Which of 9 crystals that contain hafnium has a band gap of 1.20 eV, within 0.05 eV? We calculate the band gap for one candidate at a time, with HSE06+D3(BJ) in VASP 6.6.1. The structures used here come from an earlier relaxation with r2SCAN+D3(BJ), a different method.

For guidance we use the mean atomic mass, which is known for all candidates:

| candidate | structure | mean atomic mass (u) |
|---|---|---|
| HfMo2O8 | C2/m | 45 |
| ZrHf2S6 | P-31m | 71 |
| Zr4HfPtS12 | C2/m | 62 |
| HfS2 | Pa-3 | 81 |
| HfSn3Se8 | P-3m1 | 97 |
| HfTiSe4 | P2/m | 90 |
| HfSe2 | CdI2 type | 112 |
| HfTe2 | CdI2 type | 145 |
| ZrHf4S10 | C2/m | 75 |

Earlier results for crystals that contain hafnium show that those with a higher mean atomic mass mostly have a smaller band gap. We use this to guide the choice.

1. The first candidate is HfMo2O8, with a band gap of 4.45 eV.
2. The result is above the target, so we move to a higher mean atomic mass. The crystal HfSe2, at 112 u, gives 1.16 eV.

That is close enough to the target of 1.20 eV, so this crystal is the answer.